Which of 12 crystals of space group Cm has a Young's modulus of 146.62 GPa, within 7.00 GPa? The Young's modulus is calculated with PBEsol in the unnamed code, one candidate at a time.

Known from earlier calculations, the mean nearest-neighbour distance of each candidate is given in the following table.

```
candidate      mean nearest-neighbour distance (Å)
GaInN2                                      1.9995
Y2ScInN4                                    2.2947
AlGa2InSb2AsP                               2.4860
Zn4TeSe2S                                   2.3996
In4SbP3                                     2.5726
NbIn2SbO8                                   1.9586
CaMg2ZnCd2O6                                2.0230
Ga5BP6                                      2.1886
In4SbAsP2                                   2.5890
ScAlO3                                      1.8906
TaW2CN2                                     2.1755
ZnGaCuS3                                    2.2727
```

Among crystals of space group Cm, earlier results show that a larger mean nearest-neighbour distance mostly goes with a lower Young's modulus. We use this to choose the next candidate. First, NbIn2SbO8 is calculated, giving 99.38 GPa. With the value below the target, ScAlO3 is chosen for its smaller mean nearest-neighbour distance of 1.8906 Å. It yields 150.04 GPa. The search among the candidates therefore ends with this crystal, whose result lies within the tolerance.